GaIn5Sb6 (P3m1): the pressure required for a given lattice parameter a

It was to be found at which pressure the lattice parameter a of GaIn5Sb6 (P3m1) comes to 4.3528 Å, within 0.0080 Å. For this, calculations were run with PBEsol in GPAW. Calculations are restricted to the settings 0, 2, 4, 6 and 8 GPa, and no others can be run.

A value of 4.5353 Å was obtained from the first run, at 0 GPa. Because the result so far was too high and pressure usually shortens the lattice parameters, 2 GPa was chosen next. It gave 4.4725 Å. The last two runs, joined by a straight line, reach the target at about 5.8 GPa. The run at 6 GPa, the nearest available setting, gave 4.3745 Å. The direction was right but the step too short, so the search went on to 8 GPa, which gave 4.3340 Å. Neither 6 GPa nor 8 GPa gives a result within the tolerance, although the target of 4.3528 Å lies between their results and no available setting lies between them. The closest value, 4.3340 Å, was obtained with 8 GPa. The target would be reached at about 7.1 GPa on a straight line between the two.